Sought: the share of Al replaced by Ga at which the band gap of AlN (wurtzite) reaches 2.5 eV, within 0.1 eV. This is answered by calculations with r2SCAN in GPAW 26.7.0. A separate PBEsol relaxation preceded these calculations. Only the settings 0, 25, 50, 75 and 100 % can be used for runs.

The first run is made at 25 %. Result: 4.0 eV. The value is too high, and the direction to go is not yet clear. A second run at 50 % gives 3.5 eV. The last two runs, joined by a straight line, point to about 100 %. At 100 %, the nearest available, 2.5 eV is obtained. This is close enough to the target. The search was completed in three runs.